Which of the crystals that contain sulfur has the wanted band gap

The task is to find, among 10 crystals that contain sulfur, a crystal with a band gap of 1.358 eV, give or take 0.060 eV. We compute the candidates one by one with HSE06@PBE in GPAW. Before the calculations, the structures were relaxed with r2SCAN.

Known values of the mean atomic mass for the candidates:

| candidate | structure | mean atomic mass (u) |
|---|---|---|
| Zn2Cd3Se2S3 | Cm | 72.21 |
| Mg3Se2S | P-3m1 | 43.82 |
| Zn2Cd2SeS3 | P3m1 | 66.34 |
| Pb8Te6SeS | P-1 | 158.39 |
| Na6ZnSe2S2 | Cmc2_1 | 38.67 |
| Mg3Zn2CdSe3S3 | P31m | 54.10 |
| ZrGe2S2O4 | P1 | 40.51 |
| InAgS2 | I-42d | 71.70 |
| Au3AsS3 | R3m | 108.86 |
| RbPt2S3 | R-3m | 95.30 |

For crystals that contain sulfur, those with a higher mean atomic mass mostly have a smaller band gap. We use this to choose the next candidate.

We start with Zn2Cd2SeS3, which gives 2.151 eV. This is too high, so we pick a crystal with a higher mean atomic mass: RbPt2S3, at 95.30 u. It gives 2.165 eV. This breaks the rule of thumb: RbPt2S3 lands further from the target. The mean atomic mass is only a rough guide. The search goes on. Since the result is too high, the next candidate has a higher mean atomic mass: Au3AsS3, at 108.86 u, giving 1.350 eV. That is the crystal we were after. The search ends.